Among 11 crystals that contain tin, the search looks for one with a band gap of 0.55 eV (within 0.10 eV). Each candidate is calculated separately with PBE in Quantum ESPRESSO 7.5. Before these calculations, all structures were relaxed with a different method, PBEsol. The search uses the mean atomic mass of each candidate, already known and given in this table.

| candidate | structure | mean atomic mass (u) |
|---|---|---|
| HfSnN2 | Ima2 | 81.30 |
| GeSnPb12 | R3m | 191.27 |
| HfZn4SnO8 | F-43m | 49.05 |
| Hf2SiSnO8 | I-4m2 | 52.65 |
| HfSi2SnO8 | Imm2 | 40.11 |
| GeSn3C2 | P3m1 | 75.46 |
| TiSnC2 | P-4m2 | 47.65 |
| TiSn3O8 | Cmmm | 44.33 |
| SrSn2PbSe6 | P4/mmm | 100.61 |
| Na4ZrSnSe6 | P1 | 64.64 |
| SrCdSnH2 | P3m1 | 64.15 |

Among crystals that contain tin, earlier results suggest that the band gap mostly falls as the mean atomic mass rises. The search uses this to choose the next candidate.

1. For the first candidate, TiSn3O8, the calculation gives 1.89 eV.
2. That is above the target. The next candidate therefore has a higher mean atomic mass: HfSnN2, at 81.30 u, which gives 1.59 eV.
3. The last result is too high, so a crystal with a higher mean atomic mass is next: SrSn2PbSe6, whose mean atomic mass is 100.61 u. It gives 0.00 eV.

The closest result in this search was 0.00 eV, for SrSn2PbSe6. According to the results and the rule used to choose candidates, the wanted crystal would need a mean atomic mass between 81.30 u and 100.61 u. Among the candidates not yet tried, none lies in that range, so the search closes without a match.